### Searching crystals that contain indium for a chosen band gap

Here we have 11 crystals that contain indium. We want one whose band gap is 1.2 eV, give or take 0.1 eV. The runs use PBEsol in Quantum ESPRESSO 7.5, one candidate at a time.

The mean atomic mass is already known for every candidate. The table lists it.

<table>
<tr><th>candidate</th><th>mean atomic mass (u)</th></tr>
<tr><td>InAg3Au (Cm)</td><td>127</td></tr>
<tr><td>Ga2In4As5P (C2)</td><td>84</td></tr>
<tr><td>AlIn2AsP2 (Imm2)</td><td>66</td></tr>
<tr><td>AlIn2Bi2P (I-4m2)</td><td>118</td></tr>
<tr><td>AlIn4AsP4 (Imm2)</td><td>69</td></tr>
<tr><td>Al4GaIn3O12 (R3)</td><td>36</td></tr>
<tr><td>ZnIn2S4 (I-4)</td><td>60</td></tr>
<tr><td>AlGa2In3AsN5 (P3m1)</td><td>55</td></tr>
<tr><td>GaInSbP (Pmc2_1)</td><td>84</td></tr>
<tr><td>Ba3In2O5F2 (I4/mmm)</td><td>63</td></tr>
<tr><td>LaIn2AsO6 (P-3m1)</td><td>54</td></tr>
</table>

The mean atomic mass helps us here. In earlier results for crystals that contain indium, crystals with a higher mean atomic mass mostly had a smaller band gap. We start with AlGa2In3AsN5. The result is 0.0 eV. The value is below the target. Next comes Al4GaIn3O12, whose mean atomic mass is lower at 36 u. The result is 2.7 eV. A linear estimate through the two most recent results gives a mean atomic mass of about 47 u. Of the candidates still available, LaIn2AsO6 lies nearest at 54 u, and its result is 1.2 eV. This crystal meets the target of 1.2 eV. The search ends after three runs.